The aim of this part of the work was to locate the biaxial strain in the (0001) plane for which the mean nearest-neighbour distance of CdS (wurtzite) equals 2.589 Å within a tolerance of 0.001 Å. The calculations were carried out with SevenNet-0 in SevenNet 0.13.0. Since runs are possible only at -0.8, 0, +0.8 and +1.6 %, the answer is restricted to these values.

An initial calculation at 0 % yields 2.573 Å. It is known that stretching a crystal usually moves its atoms apart. As the current result was too low, this pointed to +0.8 % as the next setting, and the run there gave 2.582 Å. From a linear estimate through the previous two runs, the target should lie at about +1.42 %. The closest setting that can be used is +1.6 %, and it gives 2.588 Å. This value lies within the tolerance, so the search was complete after three runs.